**Adjustment of biaxial strain in the (001) plane to reach a prescribed mean nearest-neighbour distance for Mg3Sb2P4 (P-43m)**

Sought is the biaxial strain in the (001) plane at which Mg3Sb2P4 (P-43m) has a mean nearest-neighbour distance of 2.6519 Å, within 0.0008 Å. Calculations with MACE-MPA-0 in MACE are used. Only 0, +1.2, +2.4 and +3.6 % are supported as settings for new runs.

The first run, at 0 %, gives 2.6463 Å. It is known that stretching a crystal usually moves its atoms apart. With the current value too low, +2.4 % was therefore chosen next, and 2.6544 Å was obtained. A straight line through the last two runs reaches the target at about +1.7 %. The nearest available setting is +1.2 %, which gives 2.6502 Å. No setting meets the target. The target of 2.6519 Å lies between the results for the neighbouring settings +1.2 % and +2.4 %, but neither result is within the tolerance. The closest is +1.2 %, with 2.6502 Å. A straight-line interpolation between the two reaches the target at about +1.7 %.